Strain along [0001] under uniaxial stress required for a target minimum direct gap in Al3AsP2 (P3m1)

For Al3AsP2 (P3m1), the strain along [0001] under uniaxial stress giving a minimum direct gap of 3.113 eV, within 0.010 eV, is located through HSE06@PBE calculations in GPAW 26.7.0. Structural relaxation was done separately, with PBE, before these runs. The answer must come from runs at -3.6, -2.4, -1.2 and 0 %, since these are the only settings that can be computed.

Run 1 is at 0 %: 3.141 eV. The first run already used a setting at the end of the range, and its value came out too high. That leaves only the settings on one side of it, so the next run uses -1.2 %. It gives 3.106 eV. This is close enough to 3.113 eV. The search is complete.